At what share of Pd replaced by Pt does the volume per atom of PdTe2 (CdI2 type) come to 24.101 Å³, within 0.020 Å³? Calculations with PBEsol in GPAW 26.7.0 answer this. The available settings are limited to 0, 33.3, 66.7 and 100 %.

The first calculation is done at 0 %. It comes out at 23.755 Å³.

The value from the first run, made at one end of the range of settings, is too low. The remaining candidates all lie on one side of it. Taking 33.3 % next, we get 23.880 Å³.

A linear estimate from the last two runs points to about 92 %. The nearest setting we can use is 100 %, and it gives 24.096 Å³.

This is close enough to the target, and no further runs are needed.